We search for the strain along [100] under uniaxial stress that brings the mean nearest-neighbour distance of HfNb3Si4 (Pm) to 2.5379 Å ± 0.0004 Å, using PBE in GPAW 26.7.0. No settings other than -1.2, 0, +1.2 and +2.4 % can be run.

Starting from −1.2 % gives 2.5228 Å. The search moves to +1.2 %, because the value is too low and stretching a crystal usually moves its atoms apart. The result there is 2.5368 Å. The last step helped but fell short. The run at +2.4 %, further along, gives 2.5378 Å. This meets the target within the tolerance, which ends the search.